Using MACE with MACE-MPA-0, 14 crystals that contain sulfur are screened one at a time for a longitudinal speed of sound of 4.8 km/s, within 0.1 km/s.

Listed below is the mean atomic mass of each candidate, known in advance.

| candidate | mean atomic mass (u) |
|---|---|
| Hg5Se2S3 (R3m) | 125.7 |
| Ge3Se2S (P-3m1) | 68.0 |
| Mg4Te2SeS (P3m1) | 57.9 |
| MgFeS2O8 (C2/m) | 22.7 |
| CdSnS3 (R-3) | 65.5 |
| Ta3Nb3C2S4 (P-3m1) | 81.2 |
| Pt4Se3S5 (Cm) | 98.1 |
| Mg3TeSeS (Imm2) | 51.9 |
| Mg5Te4S (R3m) | 66.4 |
| AlAgSeS (I2_12_12_1) | 61.5 |
| FeNi3S8 (R-3) | 40.7 |
| MgMnSO (Cm) | 31.8 |
| PbS (rock salt) | 119.6 |
| ScCdSbS (R3m) | 77.8 |

Earlier results for crystals that contain sulfur show that those with a higher mean atomic mass mostly have a lower longitudinal speed of sound. This guides the choice of candidates.

MgMnSO was calculated first and gives 6.0 km/s. Next, CdSnS3, picked for its higher mean atomic mass of 65.5 u because the last value was too high. It returns 4.1 km/s. From the last two results, a linear estimate calls for a mean atomic mass of roughly 53.1 u. Next is Mg3TeSeS, with 51.9 u, returning 4.8 km/s. Mg3TeSeS meets the target with 4.8 km/s, after three runs.